## Log: screening crystals of space group Cm by effective hole mass

Using r2SCAN in VASP, I compute the effective hole mass of one candidate after another among 11 crystals of space group Cm until one is at 0.247 mₑ to within 0.030 mₑ. The structures are not relaxed at this level. I took them from a PBEsol relaxation done beforehand.

Listing the minimum direct gap of each candidate, taken from calculations done before:

| candidate | minimum direct gap (eV) |
|---|---|
| AlGa2InSb4 | 0.4 |
| Si3PbC4 | 1.9 |
| Si3GeC4 | 3.2 |
| Al2GaSb2P | 1.2 |
| SiGe3Sn2N8 | 1.6 |
| Si5Ge7 | 0.5 |
| Al2GaAs2P | 1.9 |
| GaInN2 | 1.1 |
| Mg3CdO4 | 2.1 |
| Si3SnC4 | 2.7 |
| Al4GaP5 | 2.4 |

Among crystals of space group Cm, a larger minimum direct gap has mostly gone with a larger effective hole mass in earlier results, so I let that guide the choice. Candidate 1 is Si3SnC4. Result: 0.660 mₑ. The result is above the target, so I picked Mg3CdO4, with a smaller minimum direct gap of 2.1 eV. Result: 2.323 mₑ. I expected Mg3CdO4 to come closer, but it moved away. The minimum direct gap does not tell the whole story. To bring the value down I chose AlGa2InSb4, whose minimum direct gap of 0.4 eV is smaller. Its result is 0.096 mₑ. The linear estimate from the last two results is a minimum direct gap of about 0.5 eV. The closest remaining candidate is Si5Ge7, at 0.5 eV, which gives 0.156 mₑ. Too low. I moved to GaInN2, whose minimum direct gap is larger (1.1 eV), and got 0.273 mₑ. Good enough: this crystal meets the target, and it took five runs.